The question is at which biaxial strain in the (0001) plane the density of states near the Fermi level of TaMoSe2S2 (P-6m2) comes to 0.583 states/eV per atom, within 0.007 states/eV per atom. It is settled by RPBE calculations run in PySCF. Structures were relaxed beforehand with PBE+D3(BJ). Calculations are available at -3, -2, -1 and 0 % and at no other settings.

At -2 % the result is 0.509 states/eV per atom. This falls short, and the right direction is not yet known. A second run at -3 % gives 0.581 states/eV per atom. That meets the target of 0.583 states/eV per atom: -3 % gives 0.581 states/eV per atom.